### Screening films that contain oxygen for a target electron affinity

Among 10 films that contain oxygen, a crystal with an electron affinity of 5.5 eV, within 0.1 eV, was sought. Candidates were calculated one after another with PBEsol in Quantum ESPRESSO 7.5.

Earlier calculations had provided the band gap for every candidate. These values are given in the following table.

| candidate | crystal structure | film | band gap (eV) |
|---|---|---|---|
| Na2LiN3O6(010) | Imm2 | 15.4 Å | 2.140 |
| HfTiO4(100) | C2/m | 15.0 Å | 1.983 |
| TiGeO4(001) | P2_1/c | 4.9 Å | 2.472 |
| SiGeN2O(010) | Cm | 4.5 Å | 0.789 |
| GaInO3(100) | C2/m | 12.7 Å | 1.829 |
| LiBO2(010) | P2_1/c | 10.9 Å | 5.303 |
| SiGeO4(110) | C222_1 | 14.9 Å | 4.200 |
| TiO2(10-11) | P3_121 | 7.8 Å | 3.455 |
| YIn2Cu3O6(010) | C2/m | 10.1 Å | 0.852 |
| ZrSiO4(110) | I4_1/amd | 7.0 Å | 4.221 |

In selecting candidates, I relied on the trend found earlier for films that contain oxygen: those with a larger band gap mostly showed a smaller electron affinity. Starting with GaInO3(100), the electron affinity was found to be 4.9 eV. The result was too low. A candidate with a smaller band gap was therefore chosen, YIn2Cu3O6(010) at 0.852 eV, and it gave 3.8 eV. Against the rule of thumb, the result for YIn2Cu3O6(010) lay further from the target than before. The band gap therefore did not account for everything, and the search proceeded. As the result lay below the target, SiGeN2O(010) was taken next for its smaller band gap of 0.789 eV, and it gave 5.5 eV. It was thus the crystal the search had aimed at, and no further candidates were examined.